Calculations with PBE in VASP show at which thickness of a film with (0001) faces the mean nearest-neighbour distance of K3P (P6_3/mmc) comes to 3.344 Å, within 0.002 Å. The calculations can be done at 5.1, 10.1, 15.2 and 20.3 Å only.

A first run at 15.2 Å gives 3.350 Å.

This lies above the target. To learn which way to go, a second run follows at 10.1 Å. It yields 3.367 Å.

The direction was wrong. A run at 20.3 Å, on the other side, gives 3.344 Å.

This meets the target of 3.344 Å within the tolerance. The search ends after three runs.